# A target ionisation energy among films with (110) faces

The question is which of 13 films with (110) faces has an ionisation energy of 3.805 eV, within 0.200 eV. I calculated the ionisation energy with HSE06@PBE in GPAW, one candidate at a time. The crystal structures were relaxed beforehand with a different method, PBEsol. From earlier calculations we already know the band gap of every candidate:

| candidate | crystal structure | film | band gap (eV) |
|---|---|---|---|
| HfSnS4(110) | – | 8 Å, S at the surface | 1.81 |
| ZnSnSbAs(110) | – | 9 Å, As at the surface | 0.72 |
| CsBr(110) | CsCl type | 12.0 Å | 5.05 |
| Na4H3F(110) | P4/mmm | 7.1 Å | 4.30 |
| CsF(110) | rock salt | 8.4 Å | 6.19 |
| InP(110) | zinc blende | 16.7 Å | 1.65 |
| GeSe2(110) | I-42d | 8.1 Å | 2.37 |
| CsKS(110) | half-Heusler | 13.7 Å | 2.63 |
| ZnF2(110) | rutile | 13.3 Å | 5.53 |
| Mg2Cd3O5(110) | – | 9 Å, Mg at the surface | 2.14 |
| GeSnO4(110) | I4_1md | 9.2 Å | 3.38 |
| LiZnN(110) | half-Heusler | 6.9 Å | 1.54 |
| AlGaO3(110) | C2/m | 5.8 Å | 4.77 |

Earlier results for films with (110) faces show that a larger band gap mostly goes with a higher ionisation energy, so that's a useful guide for picking the next candidate.

The first candidate is HfSnS4(110), and its ionisation energy comes out at 6.750 eV.

Too high. Moving to a smaller band gap, the next candidate is LiZnN(110) (1.54 eV), which gives 3.824 eV.

This crystal fits 3.805 eV, which means the search is over after two runs.